To find a crystal with a band gap of 3.53 eV (within 0.20 eV) among 14 crystals that contain silicon, I ran HSE06 calculations in VASP, one candidate after another. For the geometries, I used structures that had been relaxed with PBEsol beforehand. Here are the candidates with their mean atomic mass, which we already know:

```
candidate              mean atomic mass (u)
TiSi3O8 (Cmmm)                           22
ScInSi2O7 (C2/c)                         30
MgZn2CdSi2O8 (C2)                        32
TiSi2SnO8 (P3)                           29
LiInSi (half-Heusler)                    50
InSi2SbO8 (I-4m2)                        35
Si3Pb3N8 (R3)                            58
CsAlSiO4 (P1)                            36
ZrTiSi2O8 (P1)                           27
PdRuSi2 (P2_1)                           66
Si3Sn5 (P-43m)                           85
SiGe6O8 (P6_3mc)                         39
CsAlSiO4 (Pna2_1)                        36
Li2SiO3 (Cmc2_1)                         15
```

Past results for crystals that contain silicon show the mean atomic mass and band gap moving in opposite directions for the most part, with a higher mean atomic mass generally meaning a smaller band gap. That shaped the order of the search. PdRuSi2 was calculated first and gave a band gap of 0.00 eV. The value falls short, which calls for a lower mean atomic mass. SiGe6O8, with 39 u, gave 3.60 eV. This crystal fits the target, so no further candidates needed checking.